### Picking a candidate from crystals of space group C2/m by band gap

Among 13 crystals of space group C2/m, we want one whose band gap is 1.67 eV, within 0.20 eV. The band gap is calculated for each candidate in turn, with r2SCAN in the unnamed code.

For each candidate, the mean nearest-neighbour distance from earlier calculations is listed below.

| candidate | mean nearest-neighbour distance (Å) |
|---|---|
| Cd5PbS6 | 2.687 |
| Hf6Al2CN | 2.378 |
| Sr4VAlO8 | 2.074 |
| Hf2Ta5N7 | 2.187 |
| Zn2SeS | 2.527 |
| ZrSiO4 | 1.747 |
| HfGeO4 | 1.834 |
| Sr4NbAlO8 | 2.106 |
| Cd2Bi2O7 | 2.050 |
| Sr4TaAlO8 | 2.106 |
| Na2Cu2TeO6 | 2.008 |
| Al2Ga2SiO8 | 1.772 |
| AlGa6N7 | 2.077 |

Among crystals of space group C2/m, those with a larger mean nearest-neighbour distance mostly have a smaller band gap, judging by earlier results. That shapes which candidate we try.

Our first run is on Sr4VAlO8, which gives 1.35 eV. Too low. Next is Na2Cu2TeO6, whose mean nearest-neighbour distance is smaller at 2.008 Å, and it gives 1.61 eV. The search is done, since this crystal is the match. Total: two runs.